### Finding a crystal with a given Debye temperature among crystals of space group P1 that contain phosphorus

Our task is to find, among 10 crystals of space group P1 that contain phosphorus, a crystal with a Debye temperature of 284 K, within 4 K. Each candidate is calculated in turn with PET-OMAD-S, using UPET. The following table summarises the mean nearest-neighbour distance for all candidates, as obtained in earlier calculations.

| candidate | mean nearest-neighbour distance (Å) |
|---|---|
| Ga7Sb3As3P | 2.464 |
| Al3Ga2InAs4P2 | 2.418 |
| Ta3Nb3P2N4 | 2.261 |
| LiZnPTe3Se | 2.422 |
| Ga4In2Sb3AsP2 | 2.466 |
| Cd2SiGeAs3P | 2.381 |
| In2CdSnAs3P | 2.575 |
| Ga7Sb3As2P2 | 2.441 |
| AlGa2In3AsP5 | 2.417 |
| AlGa10SbP12 | 2.365 |

Among crystals of space group P1 that contain phosphorus, a larger mean nearest-neighbour distance has mostly gone together with a lower Debye temperature in earlier results. We use this trend to decide which candidate to try next.

The search opens with LiZnPTe3Se, whose calculated Debye temperature is 154 K. As the last result is too low, we pick Ta3Nb3P2N4, whose mean nearest-neighbour distance of 2.261 Å is smaller, and find 506 K. A linear estimate from the last two results places the target near a mean nearest-neighbour distance of 2.363 Å. Among those left, AlGa10SbP12 comes closest with 2.365 Å, and the calculation gives 315 K. By a linear estimate from the last two results, the target should lie at a mean nearest-neighbour distance of about 2.382 Å. The candidate left that comes nearest is Cd2SiGeAs3P, with 2.381 Å, and its result is 284 K. The result lies close enough to the target of 284 K, and this crystal is therefore the one sought.